# Finding the strain along [100] under uniaxial stress that gives TiMo5 (P4/mmm) the wanted transverse strain

At what strain along [100] under uniaxial stress does the transverse strain of TiMo5 (P4/mmm) come to -0.306 % (within 0.060 %)? To find out, we ran EAM calculations in LAMMPS 22 Jul 2025. The available settings are -2, -1, +1 and +2 %, and no others can be run.

The first result, at -2 %, is 0.590 %.

Running -1 % next gives 0.293 %. The choice of side comes from the fact that a crystal that is stretched in one direction usually shrinks across it, and the value before it was too high.

A linear estimate based on the last two runs lands at about +1.0 %. The run at the nearest setting, +1 %, gives -0.290 %.

That lands within the tolerance, so we are done after three runs.